Among 9 sheets that contain titanium, the task is to find one with an ionisation energy of 5.54 eV, within 0.05 eV. Candidates were run with r2SCAN+D3(BJ) in the unnamed code, one by one. The table lists the mean nearest-neighbour distance of the candidates, as obtained in earlier calculations.

```
candidate             form  mean nearest-neighbour distance (Å)
Zr2TiSnN4Cl4  single layer                               2.1992
HfTiSe4       single layer                               2.5889
HfTi2Se6          2 layers                               2.5716
TiS3              2 layers                               2.2422
TiGeTe6           2 layers                               2.7815
HfTiSe2S2         2 layers                               2.5036
TiSn3SeS7     single layer                               2.4991
ZrHf2TiS8         3 layers                               2.4960
Hf2TiSe4S2        2 layers                               2.5544
```

Earlier data on sheets that contain titanium point the way here. Those with a larger mean nearest-neighbour distance mostly show a lower ionisation energy. A first calculation for Hf2TiSe4S2 yields an ionisation energy of 5.85 eV. Above the target, so the search turns to a larger mean nearest-neighbour distance. For HfTiSe4, with a mean nearest-neighbour distance of 2.5889 Å, the result is 5.57 eV. That matches the target of 5.54 eV, and the search ends with this crystal.